The task is to find the shear strain between [11-20] and [1-100] that puts the band gap of Sb2Te3 (R-3m) at 0.372 eV, with a tolerance of 0.008 eV. We calculate with G0W0@HSE06, using VASP. All structures were first relaxed with HSE06+D3. The calculations here then started from them. The available settings are 0, +1.2, +2.4 and +3.6 %. There are no runs at any other setting.

We start at 0 %. That gives 0.398 eV. We started at one end of the settings and landed too high. So the search continues on the only side left, with +1.2 %, giving 0.368 eV. That meets the target of 0.372 eV within the tolerance, which ends the search.